The aim was to find the share of Te replaced by Se at which the lattice parameter b of BiSbTe3 (single layer) reached 7.4867 Å, within 0.0200 Å. This was determined by calculations with PBE in GPAW. The calculations were restricted to 0, 16.7, 66.7, 83.3 and 100 %, and no other settings were available.

Starting at 83.3 %, the calculation gave a value of 7.2366 Å. The value was below the target. To establish the direction of change, a second run was made at 100 %, and it gave 7.1756 Å. A straight line through the last two results reached the target at about 15 %. The nearest available setting was 16.7 %, which gave 7.4974 Å. This met the target of 7.4867 Å within the tolerance, and no further runs were made.